Finding a crystal with a given band gap among crystals of space group R32

Using r2SCAN in VASP, we look for a crystal with a band gap of 6.747 eV, within 0.200 eV, among 11 crystals of space group R32. The candidates are calculated one by one. The following table shows the mean nearest-neighbour distance for all candidates, known from earlier calculations.

| candidate | mean nearest-neighbour distance (Å) |
|---|---|
| Ru5Mo3 | 2.505 |
| CsBe2BO3F2 | 1.623 |
| ScAlO3 | 1.955 |
| RbZn2BH2O3 | 1.634 |
| Ta2MoN3 | 2.205 |
| SrTiBi2O6 | 2.062 |
| TaNbAg2O6 | 2.080 |
| LaAl2AsO6 | 1.970 |
| BaHfAl2O6 | 1.991 |
| Nb3Pt2Mo3 | 2.608 |
| InAu6Bi5 | 2.864 |

We pick candidates with one trend in mind. In earlier results for crystals of space group R32, a larger mean nearest-neighbour distance mostly came with a smaller band gap.

The first candidate is RbZn2BH2O3, and its band gap comes out as 4.701 eV.

That is too low, so the next candidate should have a smaller mean nearest-neighbour distance: CsBe2BO3F2, with 1.623 Å. It gives 6.682 eV.

The result is within the tolerance, and this crystal is the one the search was after.